This search aims to identify, among 14 crystals that contain indium, one whose band gap equals 1.7 eV within 0.1 eV. The band gap of each candidate is computed individually with HSEsol in VASP. All calculations used structures that had previously been relaxed with PBEsol.

The mean atomic mass is already known for each candidate and is listed in the following table.

| candidate | structure | mean atomic mass (u) |
|---|---|---|
| GaIn3N4 | P-43m | 58.78 |
| Lu2GaInO6 | R3 | 63.05 |
| GaIn3Sb3As | Pmm2 | 106.80 |
| GaInP2 | Pmn2_1 | 61.62 |
| InSbSe3 | Cc | 94.70 |
| In2CuAgCl8 | P-4 | 57.05 |
| In2O3 | P-3m1 | 55.53 |
| In3SbAs2 | Cmc2_1 | 102.68 |
| In4BrCl3 | P4/mmm | 80.69 |
| YIn2BiO6 | P-3m1 | 62.35 |
| In3As2P | C222_1 | 87.55 |
| GaIn2Cu3O6 | P-3m1 | 48.83 |
| InSb | R-3m | 118.29 |
| In2Cd3SnO8 | Cm | 58.11 |

Earlier results show a trend for crystals that contain indium: those with a higher mean atomic mass mostly have a smaller band gap. Candidates are chosen with this in mind.

For GaIn3N4, the first candidate, the result is 1.0 eV. This is below the target, so a crystal with a lower mean atomic mass is taken next. The choice is GaIn2Cu3O6, whose mean atomic mass is 48.83 u, and it gives 1.7 eV. The result matches the target of 1.7 eV within the tolerance, so this crystal is the one sought, found after two runs.